# Tuning the density of In2SbP (R3m) by pressure

At which pressure does the density of In2SbP (R3m) come to 5.32 g/cm³, to within 0.04 g/cm³? Calculations with PBE in Quantum ESPRESSO are used to find out. Permitted settings for the runs: 0, 2, 4, 6 and 8 GPa.

The first run, at 8 GPa, gives 5.80 g/cm³. The last value is too high. Because pressure raises the density, the search moves to 4 GPa. The result there is 5.48 g/cm³. A straight line through the last two points meets the target at about 2.0 GPa, so the next run is at 2 GPa, the nearest available setting. It gives 5.30 g/cm³. The deviation from the target is within the tolerance, which ends the search.